Picking a crystal with a given effective electron mass from crystals that contain magnesium

We are looking for a crystal among 9 crystals that contain magnesium with an effective electron mass of 0.043 mₑ, give or take 0.004 mₑ. Each candidate is calculated in turn with PBEsol+D3(BJ) in VASP.

The table below lists the band gap for each candidate, as found in earlier calculations.

| candidate | band gap (eV) |
|---|---|
| MgIn4CdO8 (F-43m) | 1.460 |
| Mg2AsN3 (Cmc2_1) | 2.724 |
| MgZnO2 (R3m) | 1.649 |
| Mg3ZnSi2O8 (R-3m) | 3.765 |
| Mg2ZnCdSeS3 (Cm) | 2.076 |
| Mg5TeSe4 (I-4m2) | 1.916 |
| MgCdHgTe3 (P3m1) | 0.383 |
| Mg3ZnGe2O8 (R-3m) | 2.251 |
| Mg3ZnSn2O8 (R-3m) | 1.237 |

Among crystals that contain magnesium, a larger band gap has mostly gone together with a larger effective electron mass in earlier results, which helps guide the choice here. The first candidate, Mg3ZnGe2O8, gives 0.295 mₑ. Too high, so the next candidate should have a smaller band gap. We take Mg3ZnSn2O8 (1.237 eV) and get 0.245 mₑ. The result is above the target, so we move to a smaller band gap and try MgCdHgTe3, at 0.383 eV. It gives 0.041 mₑ. The result falls inside the tolerance, so this crystal is the one we were after.